# Finding the pressure at which W3MoSe3S5 (Pm) reaches a set effective hole mass

Target for W3MoSe3S5 (Pm): an effective hole mass of 0.692 mₑ, within 0.010 mₑ. I vary the pressure and calculate each setting with rev-vdW-DF2 in VASP 6.6.1. The settings available to me are 0, 2, 4, 6 and 8 GPa, and no others.

Run 1, at 0 GPa, gives 0.819 mₑ. With the first run at an end of the range and its value too high, only settings on one side remain. I tried 2 GPa and got 0.742 mₑ. The linear estimate from the last two runs is about 3.3 GPa. Nearest setting available: 4 GPa. Result: 0.691 mₑ. This is close enough to 0.692 mₑ, and the search ends.